### Screening of crystals that contain oxygen by Debye temperature

A crystal with a Debye temperature of 418 K, to within 7 K, is to be found among 8 crystals that contain oxygen. Each candidate is calculated in turn with MACE-MPA-0+D3(BJ) in MACE 0.3.16.

The candidates are listed below together with their known mean atomic mass.

| candidate | structure | mean atomic mass (u) |
|---|---|---|
| Ba2TiSiO6 | Fm-3m | 44.66 |
| ScGa3O6 | R3 | 35.01 |
| Sr2HfTiO6 | Amm2 | 49.76 |
| ScGa3O6 | R-3 | 35.01 |
| ScAlBi2O6 | R3 | 58.59 |
| Zn4SiSnO8 | F-43m | 38.31 |
| SrSnO3 | cubic perovskite | 50.87 |
| SrTiO3 | R3m | 36.70 |

In the earlier results for crystals that contain oxygen, the Debye temperature was mostly lower for crystals whose mean atomic mass is higher. This trend guided the order in which candidates were examined.

For the first candidate, SrTiO3, a value of 560 K is found.

With the result too high, ScAlBi2O6 is taken next, as its mean atomic mass of 58.59 u is higher. It gives 393 K.

A straight line through the last two results puts the target at a mean atomic mass of about 55.31 u. Of the remaining candidates, SrSnO3 comes closest (50.87 u), and it gives 524 K.

For the mean atomic mass, the data obtained so far and the rule guiding the search place the wanted crystal between 50.87 u and 58.59 u. No untried candidate is found in this range, and the search is therefore closed without a match. Across three runs, the result nearest to 418 K was recorded for ScAlBi2O6, at 393 K.